Looking for the share of Te replaced by S that puts the volume per atom of Zn4Te3Se (R3m) at 27.9 Å³ to within 0.3 Å³, using PBE calculations in GPAW 26.7.0. The available settings are limited to 0, 16.7, 50, 83.3 and 100 %, and the answer must be sought among these.

We started at 16.7 % and got 26.6 Å³. That is too low, and one run doesn't show which way to go, so we tried 0 % next. It gives 27.8 Å³. That is within the tolerance, so the search stops here after two runs.